Problem: find the biaxial strain in the (001) plane for which the calculated band gap of MgZr2O5 (Cmcm) lies within 0.01 eV of 6.36 eV. Method: HSE06@PBE, in GPAW. The structures were not relaxed with the same method: that step was done earlier with PBEsol. Only the following settings are available for runs: -1.5, -0.75, 0, +0.75 and +1.5 %.

The run at -0.75 % comes first and gives 6.47 eV. Too high, but a single point says nothing about the slope. We therefore run at -1.5 %, which gives 6.50 eV. A straight line through the last two runs reaches the target at about +2.00 %. The nearest available setting is +1.5 %, which gives 6.30 eV. If the value changes linearly, the target lies at about +0.60 %. So we take +0.75 %, the nearest setting, and find 6.36 eV. The value falls within the tolerance, so no further runs are needed. In all, the search took four runs.